Tuning the volume per atom of LuAuGe (P6_3mc) by strain along [0001] under uniaxial stress

Using SIESTA 5.4.2 with PBEsol, I determine at which strain along [0001] under uniaxial stress the volume per atom of LuAuGe (P6_3mc) is 19.70 Å³, to within 0.01 Å³. The set of settings I can compute is fixed to -1, -0.5, 0, +0.5 and +1 %, and no other setting can be checked.

At +0.5 %, the first calculation yields 19.64 Å³. The last run left the value too low. Given that stretching a crystal usually gives it more volume, the next setting should be +1 %. With it I get 19.70 Å³. With this the target is met, and I close the search after two runs.